At which share of Cu replaced by Ag does the longitudinal speed of sound of CuPSe (Pnma) come to 4.661 km/s, within 0.060 km/s? This is answered with PET-OMat-S in UPET 0.3.1. Runs are available only at 0, 25, 50, 75 and 100 %.

Starting at 25 %, the value is 4.347 km/s. This lies below the target. To find the direction, a second run is made at 50 %. The result is 4.056 km/s.

This step went in the wrong direction. A run on the other side, at 0 %, gives 4.687 km/s. This is within the tolerance. The search ends here.